The target here is a density of 6.461 g/cm³ for Ti3WSi4 (Pm), accepted within 0.020 g/cm³. Runs at different values of the pressure are calculated with PBE in VASP until one meets it. Calculations are possible at 0, 2.5, 5 and 7.5 GPa. Settings in between these values are not covered.

At 2.5 GPa, the first calculation gives 6.324 g/cm³. A result that is too low can be corrected with a known relation, namely that pressure raises the density. Following it, the search continues at 5 GPa, which gives 6.412 g/cm³. The last two results define a straight line that reaches the target at about 6.4 GPa. Since the closest setting available is 7.5 GPa, the next run uses it and gives 6.497 g/cm³. Since 5 GPa and 7.5 GPa are neighbours among the available settings and their results bracket 6.461 g/cm³ without either being within the tolerance, no setting satisfies the search. The best available is 7.5 GPa, at 6.497 g/cm³. Linear interpolation gives about 6.4 GPa for the target.